### Searching crystals of two elements for a target elastic constant C11

This record follows a search through 11 crystals of two elements for an elastic constant C11 of 142.94 GPa, within 3.00 GPa. Each candidate is calculated in turn with GFN1-xTB, using tblite.

For each candidate, the mean nearest-neighbour distance from earlier calculations is as follows.

```
candidate	mean nearest-neighbour distance (Å)
Ge15Pb (P3m1)	2.5210
Si3Ge5 (P-43m)	2.4731
AlP (wurtzite)	2.4067
Si3Sn (R3m)	2.4370
Ge2C (Fd-3m)	2.1372
Ge3C (P6_3mc)	2.1726
V2C (Fd-3m)	2.0529
SiGe (P-3m1)	2.4541
Si9Sn (I-4)	2.4278
RuO2 (rutile)	1.8842
BeTe (wurtzite)	2.4045
```

In earlier results for crystals of two elements, the elastic constant C11 was mostly lower when the mean nearest-neighbour distance was larger. The next candidate is chosen with this in mind.

We start with Si3Sn. Its elastic constant C11 is 117.56 GPa. Since the value falls short of the target, AlP was taken next because of its smaller mean nearest-neighbour distance of 2.4067 Å. The result is 121.69 GPa. The value lies below the target. The next candidate, Ge3C, has a smaller mean nearest-neighbour distance of 2.1726 Å and yields 125.14 GPa. Too low. Moving to a smaller mean nearest-neighbour distance, the search takes V2C, at 2.0529 Å, which returns 175.95 GPa. A straight line through the last two results puts the target at a mean nearest-neighbour distance of about 2.1307 Å. Of the remaining candidates, Ge2C comes nearest (2.1372 Å), and it gives 144.79 GPa. This crystal is the one the search was for. It took five runs to find it.